The task was to find the thickness of a film with (010) faces at which the electron affinity of ZnCd3Se3S (Cm) reached 4.17 eV, within 0.03 eV. This was determined with PBEsol calculations in GPAW. The available runs covered 4.2, 6.2, 8.3 and 10.4 Å, and nothing in between or beyond.

A first calculation at 6.2 Å returned 3.99 eV. The first value was below the target. A probe at 4.2 Å was made next and yielded 3.66 eV. The result moved away from the target. The search switched to the other side, at 10.4 Å, which gave 4.26 eV. Since the results at 6.2 Å and 10.4 Å bracketed the target, the next run was at 8.3 Å, between them. This gave 4.17 eV. The tolerance was met, and the search ended here.